Problem: at which pressure does the lattice parameter a of Si3Ge5 (P3m1) reach 3.967 Å, within 0.002 Å? We answer this with PBE calculations in VASP. Calculations are available only at the following settings: 0, 0.5, 1, 1.5 and 2 GPa.

A first calculation at 0 GPa returns 3.975 Å. Physics tells us that pressure usually shortens the lattice parameters. With the current value too high, the search moves to 1 GPa, which gives 3.957 Å. The linear estimate from the last two runs is about 0.44 GPa. Taking the nearest setting, 0.5 GPa, we find 3.966 Å. This is within the tolerance, so the search ends.

Gathered in one place, the runs of this exercise are listed below in the sequence in which they were made.

```
pressure (GPa),a (Å)
0,3.975
1,3.957
0.5,3.966
```